Among 9 crystals of space group P3m1, we look for one whose minimum direct gap equals 1.400 eV to within 0.030 eV. The minimum direct gap is calculated with SCAN in VASP 6.6.1, one candidate after another. Before these calculations were made, the crystal structures had been relaxed with a different method, rev-vdW-DF2. To steer the search we use the mean atomic mass, which is already known for every candidate, as shown in the table below.

```
candidate   mean atomic mass (u)
ScGe2SbS5                  52.48
ScGe2SbTe5                105.55
Zr3Se2S4                   62.21
ScGe2SbSe5                 78.54
WMo2Se2S4                  73.55
W3MoTe4Se4                122.81
W2SeS3                     90.47
Sn3Se2S4                   71.37
WMoTeSe3                  107.38
```

Earlier results for crystals of space group P3m1 show that those with a higher mean atomic mass mostly have a smaller minimum direct gap, and this guides our choice among the candidates.

Beginning with W3MoTe4Se4, we find a minimum direct gap of 0.557 eV. Since the value is too low, the search turns to a lower mean atomic mass, choosing Sn3Se2S4 (71.37 u). It gives 1.405 eV. Since this is within the tolerance of the target, this crystal is the one we were looking for.